**Finding the biaxial strain in the (001) plane that gives ScN (rock salt) a chosen volume per atom**

The volume per atom of ScN (rock salt) is to be brought to 11.508 Å³, within 0.020 Å³, by a suitable choice of biaxial strain in the (001) plane. The calculations use PBE in CP2K. Calculations can be run only at the settings -2.25, -1.5, -0.75 and 0 %, so the answer has to be taken from among these values.

A first run is made at -0.75 %. It gives 11.380 Å³.
Here the value is too low, and stretching a crystal usually gives it more volume. This points to 0 % as the next setting, which yields 11.503 Å³.
This meets the target of 11.508 Å³ within the tolerance, and no further runs are needed.